**The strain normal to the plane of Cs2TiF6 (P-3m1) as a function of biaxial strain in the (0001) plane**

We search for the biaxial strain in the (0001) plane that brings the strain normal to the plane of Cs2TiF6 (P-3m1) to -0.68 %, with a tolerance of 0.10 %. Each run uses PET-OMat-S+D3(BJ) in UPET 0.3.1. Only the settings -1.5, -0.75, +0.75 and +1.5 % are available for runs.

Starting at -0.75 % gives 0.59 %.

So far the result is too high. We know that a crystal that is stretched in a plane usually gets thinner across it. This points to +1.5 % as the next setting, which gives -1.41 %.

The linear estimate from the last two runs is about +0.68 %. We use the closest setting, +0.75 %, and get -0.72 %.

The value is close enough to the target, so the search ends after three runs.

For reference, the runs described so far appear below in the order they were made.

| strain (%) | normal strain (%) |
|---|---|
| -0.75 | 0.59 |
| 1.5 | -1.41 |
| 0.75 | -0.72 |